At which biaxial strain in the (100) plane does the band gap of Hg4PbS5 (Imm2) reach 1.277 eV, to within 0.006 eV? Calculations with HSE06@PBE in GPAW 26.7.0 can answer that. Before these calculations, the crystal structures had been relaxed with PBE. The calculations can only be run at a fixed set of settings: -2, -1, 0 and +2 %.

The search opens at 0 %, with a result of 1.246 eV. The value is below the target. With a single point the direction is unclear, so the next run is at +2 %, giving 1.281 eV. Close enough: the search is complete.